### Lattice parameter c of CoPdO2 (R-3m) versus pressure: search for a target value

The lattice parameter c of CoPdO2 (R-3m) should reach 17.9078 Å, within 0.0080 Å. The pressure needed for this is found by optB88-vdW calculations in CP2K 2026.2. Calculations are available only at 0, 3, 6 and 12 GPa.

At 6 GPa, the first run yields 17.8636 Å. As the value is too low and pressure usually shortens the lattice parameters, the next run uses 0 GPa. The result is 17.9537 Å. By linear estimate from the last two runs, the target lies at about 3.1 GPa. The run at 3 GPa, the nearest setting available, gives 17.9055 Å. This lies within the tolerance, and the search is complete.